With MACE-MPA-0 in MACE, the maximum zone-centre phonon frequency without LO shift of 10 crystals that contain caesium is calculated in turn to find one within 10.0 cm⁻¹ of 168.0 cm⁻¹. Earlier calculations give the mean nearest-neighbour distance of each candidate:

```
candidate     structure  mean nearest-neighbour distance (Å)
CsRbI2             R-3m                                 3.77
CsLi6BiO6          R-3m                                 2.11
CsAgO              Cmcm                                 2.39
Cs2InAuCl6       Pmn2_1                                 2.71
CsRbAgAuCl6       F-43m                                 2.79
Cs4SnPb3Br12      Im-3m                                 3.23
Cs2Tl2Br3Cl3       Fmm2                                 2.98
CsRbAgBiCl6       F-43m                                 2.96
CsNa2P          Heusler                                 3.27
Cs2Pb2Br3Cl3      P-4m2                                 3.16
```

In earlier results for crystals that contain caesium, mean nearest-neighbour distance and maximum zone-centre phonon frequency without LO shift mostly move in opposite directions, a larger mean nearest-neighbour distance coming with lower values of maximum zone-centre phonon frequency without LO shift. The next candidate is chosen accordingly.

The first candidate is CsRbAgBiCl6, with a maximum zone-centre phonon frequency without LO shift of 263.5 cm⁻¹.

This is more than the target, which points toward a larger mean nearest-neighbour distance. CsNa2P, with 3.27 Å, gives 130.8 cm⁻¹.

Through the last two results, a straight line meets the target near a mean nearest-neighbour distance of 3.18 Å. Cs2Pb2Br3Cl3, with 3.16 Å, is closest of those left and gives 226.6 cm⁻¹.

A linear estimate from the last two results points to a mean nearest-neighbour distance of about 3.23 Å. The nearest remaining candidate is Cs4SnPb3Br12, at 3.23 Å, which gives 171.6 cm⁻¹.

This crystal is the one looked for, found after four runs.